We look for a crystal among 9 crystals of space group I-42d with a minimum direct gap of 1.77 eV. A result within 0.20 eV counts. Each candidate is calculated on its own with GLLB-SC in GPAW 26.7.0. The relaxation of the structures was done beforehand, with PBEsol.

The table below gives the known mean atomic mass of every candidate.

```
candidate  mean atomic mass (u)
GeO2                         35
MgSiN2                       20
MgSnN2                       43
CuPN2                        31
SiS2                         31
Hf2SiN4                      63
AgGaS2                       60
MgGeN2                       31
AlInAs2                      73
```

The choice was guided by earlier results for crystals of space group I-42d. In that group, those with a higher mean atomic mass mostly have a smaller minimum direct gap.

For MgSnN2, the first candidate, we get 2.44 eV. Since the result is too high, we look for a higher mean atomic mass. AgGaS2 has 60 u. Its result is 2.23 eV. The value is too high, so the next crystal needs a higher mean atomic mass. We try Hf2SiN4 (63 u) and get 3.50 eV. The result for Hf2SiN4 moved away from the target. This goes against the rule of thumb. So mean atomic mass is not all that counts. We continue the search. Since the result is too high, we look for a higher mean atomic mass. AlInAs2 has 73 u. Its result is 1.66 eV. The value is close enough to 1.77 eV. This crystal is the answer.